Which share of Hf replaced by Ti gives ZrHf3O8 (Amm2) a density of 8.16 g/cm³? The tolerance is 0.20 g/cm³. Runs with PBEsol in VASP settle this. Only the settings 0, 33.3, 66.7 and 100 % are available for runs.

The search starts at 0 %. The value there is 9.61 g/cm³. The opening run used the extreme setting at one end. Its value lay above the target. The remaining candidates all lie on one side of it. Of these, 66.7 % comes next. It yields 6.62 g/cm³. Drawing a straight line through the last two results gives about 32 %. The closest setting available is 33.3 %. It yields 8.13 g/cm³. This value counts as a match for the target of 8.16 g/cm³. The search ends here.